Target: a transverse strain of 0.6 % for ScInN2 (R-3m), within 0.1 %. Parameter: strain along [0001] under uniaxial stress. Method: PET-MAD-S 1.6 in UPET. Settings other than -3, -1.5, +1.5 and +3 % cannot be run.

The search starts at +3 %, with a result of -0.5 %.

So far the value is too low. It is known that a crystal that is stretched in one direction usually shrinks across it. The next setting is therefore +1.5 %, which gives -0.3 %.

Direction correct, step insufficient. The next run at -3 % gives 0.6 %.

This is within the tolerance, and the search ends.

The table below gives the complete sequence of runs.

| strain (%) | transverse strain (%) |
|---|---|
| 3 | -0.5 |
| 1.5 | -0.3 |
| -3 | 0.6 |